# Determination of the pressure at which Au (fcc) attains a specified density

The pressure at which the density of Au (fcc) reaches 18.07 g/cm³, within 0.05 g/cm³, is sought. It is determined by calculations with PBE in the unnamed plane-wave code. The available settings are restricted to -2, -1, 0, 0.9, 2.1, 4.5, 9, 15 and 30 GPa.

Starting at 0 GPa, the calculation yields 18.21 g/cm³.

A value that is too high has been obtained up to this point. Given that pressure raises the density, the next run is made at -1 GPa. The result is 18.08 g/cm³. The target of 18.07 g/cm³ is thus reached within the tolerance, and the search ends here.